# Tuning TiNi4GeO8 (F-43m) to a wanted mean nearest-neighbour distance by varying the biaxial strain in the (111) plane

The question is at which biaxial strain in the (111) plane the mean nearest-neighbour distance of TiNi4GeO8 (F-43m) reaches 1.884 Å, within 0.001 Å. I answered it with PBEsol calculations in VASP 6.6.1. You can't pick an arbitrary value here. Runs are possible only at 0, +0.75, +1.5 and +2.25 %.

At 0 % the result is 1.879 Å. The value so far is too low. Since stretching a crystal usually moves its atoms apart, the next setting to try is +0.75 %, and that gives 1.881 Å. The direction was right, but the change was too small. Going further, to +1.5 %, gives 1.884 Å. The result is within the tolerance around the target, which ends the search after three runs.

To keep things easy to follow, all runs are collected below in the order they were done.

```
strain (%)  mean nearest-neighbour distance (Å)
0                                         1.879
0.75                                      1.881
1.5                                       1.884
```